Calculations with PBEsol in Quantum ESPRESSO are used to find the pressure for which In2Au (antifluorite) attains a Grüneisen parameter of 1.955, to within 0.006. The settings considered here are restricted to 0, 1, 2, 3 and 4 GPa.

At 0 GPa, a value of 2.038 is obtained. Since the result at the outermost setting already exceeded the target, only settings on one side were left. The calculation was then repeated with 2 GPa, which gave 1.975. A straight line through the last two runs reaches the target at about 2.6 GPa. The nearest available setting, 3 GPa, gives 1.954. The result is therefore sufficiently close to the target of 1.955, and no further runs were needed.